Setting the strain normal to the plane of Zr2Hf3N5 (R-3m) by biaxial strain in the (0001) plane

Target: a strain normal to the plane of -1.708 % for Zr2Hf3N5 (R-3m), to within 0.200 %, by varying the biaxial strain in the (0001) plane. Calculations were done with PBE in the unnamed plane-wave code. We can carry out calculations at -2, -1, +1 and +2 %, and at no other settings.

The run at -1 % comes out at 0.866 %.

A crystal that is stretched in a plane usually gets thinner across it, as is well established. With the value too high, the search moves to +2 % and obtains -1.652 %.

That falls within the tolerance, which ends the search after two runs.